For BaCu2O2 (I4_1/amd), which biaxial strain in the (110) plane gives a minimum direct gap of 2.74 eV, within 0.03 eV? I find out by running HSEsol calculations in VASP. The crystal structures come from an earlier relaxation with HSE06. For this exercise, runs are possible at -3, -1.5, 0, +1.5 and +3 % only.

My first run, at 0 %, gives 2.62 eV. This is too low, and one run does not tell me which way to go. So I make a second run at -1.5 %, which gives 2.46 eV. I fit a straight line to the last two runs and read off about +1.1 %. The run at +1.5 %, the nearest available setting, gives 2.74 eV. This is within the tolerance of the target, so I stop here after three runs.

For reference, I collect every run from the steps above in the following table, in the order in which they were made.

\begin{tabular}{lr}
\hline
strain (\%) & minimum direct gap (eV) \\
\hline
0 & 2.62 \\
-1.5 & 2.46 \\
1.5 & 2.74 \\
\hline
\end{tabular}